The question is which of 9 point defects in crystals that contain zirconium has a change in volume per atom of -1.87 %, within 0.10 %. The change in volume per atom is calculated with rigid-ion Morse in LAMMPS, one candidate at a time. For each candidate, the distance to the site's neighbours was calculated earlier. The table below collects these values.

| candidate | crystal structure | defect | mean distance to neighbours (Å) |
|---|---|---|---|
| Ba2ZrTiO6 | Fm-3m | Sr-doped, cell of 40 atoms | 2.868 |
| ZrGeO4 | I4_1/a | 25% Si | 1.649 |
| Sr2ZrTiO6 | I4/m | Ca-doped, cell of 40 atoms | 2.827 |
| SrZrO3 | Pnma | Ba-doped, cell of 40 atoms | 2.832 |
| ZrSn3O8 | Immm | Ti-doped, cell of 24 atoms | 1.998 |
| Ba3ZrSn2O9 | P4/mmm | Sr-doped, cell of 30 atoms | 2.919 |
| Mg2ZrO4 | Imma | Ti-doped, cell of 28 atoms | 1.967 |
| Ba2ZrSnO6 | P4/mmm | Sr-doped, cell of 30 atoms | 2.922 |
| Sr2ZrSnO6 | I4/m | Ba-doped, cell of 30 atoms | 2.849 |

Earlier results cover point defects in crystals that contain zirconium. Within this group, the change in volume per atom is mostly larger when the distance to the site's neighbours is larger. This trend guides the next choice.

The search starts with Sr-doped Ba2ZrSnO6. The calculated change in volume per atom is -0.53 %. Since the value is too high, Ti-doped Mg2ZrO4 follows. Its distance to the site's neighbours of 1.967 Å is smaller. The calculation gives -2.14 %. The last two results define a straight line. It reaches the target near a distance to the site's neighbours of 2.127 Å. Ti-doped ZrSn3O8 is the nearest candidate left, at 1.998 Å. It gives -1.55 %. Outcome: no crystal found. Range expected for the distance to the site's neighbours: 1.967 Å to 1.998 Å. This range follows from the results so far and the search rule. No untried candidate lies within it. Closest result: -2.14 %, obtained for Ti-doped Mg2ZrO4. Runs made in total: three runs.